On the strain along [010] under uniaxial stress required for a given band gap of HfSi2N4 (Pm)

The aim was a band gap of 2.300 eV for HfSi2N4 (Pm), to within 0.010 eV, by adjusting the strain along [010] under uniaxial stress. The calculations used LDA in GPAW 26.7.0. Runs are possible at -3, -2, -1 and 0 % and at no other settings.

At −3 %, the calculation gives 2.097 eV.

With the first run at the end of the available range giving a value that is too low, all remaining settings lie on one side of it. Of these, −1 % is tried next and gives 2.299 eV. This meets the target within the tolerance. The search is complete after two runs.